The question here is which biaxial strain in the (001) plane sets the band gap of Ga2In2AsP3 (Pm) to 0.903 eV, within 0.009 eV, and we answer it with HSE06@PBE calculations in GPAW 26.7.0. A relaxation with r2SCAN provides the crystal structures used here. The available settings are -0.75, 0, +0.75 and +1.5 %, and no others.

We start at 0 % and obtain 0.959 eV. The result exceeds the target, but one run alone does not indicate the direction. A second run at +1.5 % gives 0.838 eV. A straight line through the two latest results crosses the target near +0.69 %. We therefore calculate at +0.75 %, the nearest setting, and get 0.904 eV. The run at +0.75 % gives 0.904 eV, which meets the target of 0.903 eV. The search takes three runs.